**Locating the strain along [0001] under uniaxial stress that yields a desired minimum direct gap for SiSnC2 (P6_3mc)**

The aim is a minimum direct gap of 3.674 eV (tolerance 0.009 eV) for SiSnC2 (P6_3mc), to be reached by varying the strain along [0001] under uniaxial stress. Calculations use B3LYP in VASP 6.6.1. These calculations start from structures relaxed with PBE. Calculations are available only at -1.5, -1, -0.5 and 0 %.

The first run, at -1 %, gives 3.623 eV.

Too low, but a single point leaves the direction open, so a second run follows at -1.5 %. It yields 3.674 eV. The result is close enough to the target of 3.674 eV, so no further runs are needed.